# Search over biaxial strain in the (100) plane for a chosen minimum direct gap of PbZrO3 (P4mm)

Target: a minimum direct gap of 2.682 eV for PbZrO3 (P4mm), within 0.005 eV. Calculations with PBEsol in Quantum ESPRESSO 7.5 search over biaxial strain in the (100) plane. Only the settings 0, +1.2, +2.4 and +3.6 % are available for runs.

The first run, at +3.6 %, gives 2.697 eV. The first run used the extreme setting and gave a value that is too high, so only settings on one side remain. The next is +2.4 %, which gives 2.683 eV. The result lies within tolerance, and the search is complete after two runs.